Find the strain along [1-100] under uniaxial stress at which InAs (wurtzite) has a uniaxial stress of -0.658 GPa, within 0.100 GPa. The runs use PBE in GPAW 26.7.0. Runs are possible only at -2, -1, +1 and +2 %.

The first run, at +1 %, gives 0.654 GPa. Because more stretching needs more tensile stress, a result that is too high calls for -2 % next. It gives -1.343 GPa. A straight line through the last two runs reaches the target at about -1.0 %. The nearest available setting is -1 %, which gives -0.655 GPa. Close enough to -0.658 GPa, within the tolerance. Done.